The task: among 14 crystals that contain silver, find one with an elastic constant C12 of 134.4 GPa, give or take 5.0 GPa. Each candidate is calculated separately with PBEsol, using the unnamed code. Earlier calculations give the formation energy for each candidate, as listed here.

| candidate | structure | formation energy (eV/atom) |
|---|---|---|
| AlNiAg2 | F-43m | -0.072 |
| Ag2AuPd | P-6m2 | -0.042 |
| TiAl2Ag | P-6m2 | -0.241 |
| CdAg2GeTe4 | I-42m | -0.108 |
| ScAgO2 | R-3m | -2.324 |
| Mg2GaAgTe4 | I-42m | -0.510 |
| InAgHg2Te4 | I-42m | -0.184 |
| Al2CuAgS4 | I-4 | -0.795 |
| Cu2AgSn | P-6m2 | 0.180 |
| Ag2BC2 | I4/mmm | 1.216 |
| AgAu2Sn | P4/mmm | -0.096 |
| SrNiAgAs2 | I-4m2 | -0.488 |
| Cu2AgIr | I-4m2 | 0.329 |
| Sr2AgSbO6 | I4/m | -1.789 |

To choose the next candidate, we use a trend from earlier results for crystals that contain silver: where the formation energy is higher, the elastic constant C12 is mostly higher too.

The first candidate is Sr2AgSbO6. Its elastic constant C12 comes out as 111.9 GPa. Since the result is too low, Al2CuAgS4 comes next. Its formation energy of -0.795 eV/atom is higher. The calculation gives 69.9 GPa. So Al2CuAgS4 did not behave as the rule of thumb predicts. The formation energy does not tell the whole story, but we continue the search. Since the result is too low, Cu2AgIr comes next. Its formation energy of 0.329 eV/atom is higher. The calculation gives 213.3 GPa. The last two results define a straight line that meets the target at a formation energy of around -0.289 eV/atom. The nearest remaining crystal is TiAl2Ag (-0.241 eV/atom), which gives 74.9 GPa. Using a linear estimate through the last two points, we aim for a formation energy of about 0.004 eV/atom. That leads us to Ag2AuPd, with -0.042 eV/atom, and the result is 133.8 GPa. So this crystal is the one we were looking for.